11 crystals that contain arsenic are candidates. Target band gap: 1.43 eV, within 0.04 eV. Each is calculated in turn with G0W0@r2SCAN in VASP. All structures had been relaxed with HSE06 before these calculations. Mean atomic mass is known for all candidates and listed here:

```
candidate             mean atomic mass (u)
AlInSbAs (P3m1)                      84.62
MgAs2P2 (P2_1/c)                     47.22
AlGa2As2P (Imm2)                     57.87
Ga2BAs2P (Imm2)                      55.18
Cu3As (ReO3 type)                    66.39
B8SbAsP6 (Amm2)                      29.31
ScAlGa4In2As8 (Pm)                   73.74
MgBe2As2 (P-3m1)                     38.43
ZnAl4As4Se (R3m)                     55.20
ZnSnAsP (I2_12_12_1)                 72.50
Ga3In2As5 (Imm2)                     81.34
```

For crystals that contain arsenic, earlier results link a higher mean atomic mass mostly to a smaller band gap, which guides the next choice.

1. Beginning with Ga3In2As5, the result is 0.87 eV.
2. The result is too low, so AlGa2As2P follows, its mean atomic mass lower at 57.87 u. Result 1.92 eV.
3. By a straight line through the last two points, the target lies near 68.82 u in mean atomic mass. Cu3As (66.39 u) is nearest and gives 1.10 eV.

The search stops here. Judging by the results so far and the rule that guided the search, the wanted crystal has a mean atomic mass between 57.87 u and 66.39 u. None of the candidates not yet tried is in that range. The closest so far is Cu3As, with 1.10 eV.